I want to find the pressure at which the maximum atomic spin moment of CoCu (Cmmm) reaches 1.67 μB, within 0.01 μB, using PBEsol calculations in Quantum ESPRESSO 7.5. Runs are possible at 0, 5, 10 and 20 GPa and at no other setting.

Run 1 at 0 GPa: 1.69 μB.
My starting point was already at the end of the range, and the result there was too high. That leaves only one direction to go, so the next run was 5 GPa, which gave 1.67 μB.
Close enough to 1.67 μB. Search done.